Among 14 crystals of three elements, which one has a band gap of 1.92 eV? The tolerance is 0.10 eV. Candidates are calculated one after another with PBE+D3(BJ) in SIESTA. The crystal structures were relaxed beforehand with PBE. For every candidate, the mean atomic mass is known in advance. It is listed below.

| candidate | structure | mean atomic mass (u) |
|---|---|---|
| CsBSe3 | P2_1/c | 76 |
| LiInTe2 | P3m1 | 94 |
| Sr4Sb2O | I4/mmm | 87 |
| K4I2O | I4/mmm | 61 |
| Zn2SiO4 | I-42d | 32 |
| Si7GeC8 | P3m1 | 23 |
| Sr4Bi2O | I4/mmm | 112 |
| GaAl3N4 | P6_3mc | 26 |
| Si4SnC5 | Imm2 | 29 |
| Si5GeN8 | R-3m | 23 |
| GaAlSb2 | Pmc2_1 | 85 |
| GaInS3 | Cm | 56 |
| Al6AsP5 | R3 | 33 |
| LaAgO2 | P6_3/mmc | 70 |

Among crystals of three elements, a higher mean atomic mass mostly goes with a smaller band gap. The search uses this rule to choose the next candidate. The calculation for GaInS3 comes first. It yields 0.99 eV. The target is higher than this result. A candidate with a lower mean atomic mass is therefore chosen. GaAl3N4, at 26 u, gives 3.47 eV. The result exceeds the target. So we choose Zn2SiO4, whose mean atomic mass is higher at 32 u. Its result is 2.75 eV. A straight line through the last two results puts the target at a mean atomic mass of about 39 u. Of the crystals left, Al6AsP5 comes nearest with 33 u, and it gives 1.91 eV. The tolerance is met by this crystal. The search took four runs in total.